### On the share of Rh replaced by Pt required for a given volume per atom of Rh (fcc)

This problem asks for the share of Rh replaced by Pt that brings the volume per atom of Rh (fcc) to 14.28 Å³, within 0.08 Å³. Each run is an r2SCAN calculation in the unnamed code. Only the settings 0, 37.5, 62.5, 75 and 100 % are available for the runs.

At 100 %, the first calculation yields 15.29 Å³.
The first run, at the extreme setting, gave a value that was too high, which leaves only one direction open. The run at 62.5 % comes next and yields 14.70 Å³.
The straight line through the two most recent results meets the target at roughly 36 %. At 37.5 %, the nearest setting available, the result is 14.30 Å³.
This result is acceptable within the tolerance, which ends the search.